Which biaxial strain in the (0001) plane brings the mean nearest-neighbour distance of Si3Ge2C (P3m1) to 2.160 Å within 0.001 Å? Runs with PBEsol in GPAW answer this. The available settings are 0, +1, +2 and +3 %. No other settings can be run.

At 0 %, the first run gives 2.152 Å. So far the result is too low. We know that stretching a crystal usually moves its atoms apart. This points to +1 %, which gives 2.160 Å. That is close enough to 2.160 Å. The search stops after two runs.